Of 10 crystals of three elements, one was sought with a Debye temperature of 489.43 K, within 10.00 K. The Debye temperature was calculated candidate by candidate, using PET-MAD-S 1.6 in UPET.

Known from previous calculations, the volume per atom of the candidates was as follows.

| candidate | structure | volume per atom (Å³) |
|---|---|---|
| Y4GaN5 | R3m | 16.928 |
| Al5Sb3As2 | R3m | 26.828 |
| CsPbI3 | Pnma | 46.103 |
| Hf4SeS7 | R3m | 23.466 |
| TiSiC2 | R3m | 11.674 |
| CaPbF4 | P4/mmm | 15.423 |
| TiAgRu2 | P4/mmm | 15.037 |
| GaBBi2 | P3m1 | 26.227 |
| TiTaAl4 | Amm2 | 15.726 |
| Hf2SiN4 | I-42d | 12.183 |

Earlier results for crystals of three elements showed that those with a larger volume per atom mostly had a lower Debye temperature. This guided the choice of candidates.

Run 1 was on TiSiC2. The Debye temperature came to 767.46 K. Result too high. Moved to a larger volume per atom with Al5Sb3As2 (26.828 Å³): 307.94 K. A straight line through the last two results put the target at a volume per atom of about 20.843 Å³. Of those left, Hf4SeS7 came nearest (23.466 Å³) and gave 258.15 K. For Hf4SeS7, the result moved away from the target, against the expected trend. The volume per atom alone did not settle it. The search was continued. Since the value was too low, the next candidate needed a smaller volume per atom. Hf2SiN4, at 12.183 Å³, was run and gave 490.13 K. That matched the target of 489.43 K within the tolerance, and the search among crystals stopped here.